So we have 16 crystals of space group R3m to pick from. Target formation energy: -0.94 eV/atom, tolerance 0.10 eV/atom. Calculations are PBEsol in Quantum ESPRESSO, one crystal at a time. First, the volume per atom of each candidate. These come from earlier calculations.

```
candidate    volume per atom (Å³)
In5As4P                    27.623
Zn3Be2Se2S3                18.321
Al7Sb3As4                  25.468
AlBAsN                     12.398
AlB3P2N2                    9.941
Ta3GeSnC3                  16.010
NbRuCN                     10.493
In5Sb4N                    30.489
ScB4N5                      7.152
BiP                        24.776
Ba3Mn2RhO9                 12.909
SrTiO3                     11.821
Fe2Co2Ni                   10.749
CaHfO2F2                   12.054
Si3Ge3Sn2                  24.408
In5Sb4As                   33.233
```

For crystals of space group R3m, a larger volume per atom mostly goes with a higher formation energy. That is what earlier results show. So it guides our choice.

Start with In5Sb4As. It comes out at -0.09 eV/atom.

Too high. So next we want a smaller volume per atom. That's In5As4P, at 27.623 Å³. It gives -0.19 eV/atom.

That's above the target. We go for a smaller volume per atom: Si3Ge3Sn2, with 24.408 Å³. Result: 0.10 eV/atom.

With Si3Ge3Sn2 we drifted away from the target. So there's more to it than the volume per atom. Let's continue. Since the value is too high, Zn3Be2Se2S3 follows, its volume per atom being smaller at 18.321 Å³. It yields -0.79 eV/atom.

From the last two points, a straight line gives a volume per atom of roughly 17.295 Å³. Ta3GeSnC3 is closest among the rest, at 16.010 Å³. We get 0.41 eV/atom.

The rule of thumb didn't hold for Ta3GeSnC3. Its result is further from the target. The volume per atom alone doesn't decide it. We carry on. Since that is too high, ScB4N5, with a smaller volume per atom of 7.152 Å³, is next. Result: -1.00 eV/atom.

Good. This is the crystal we wanted.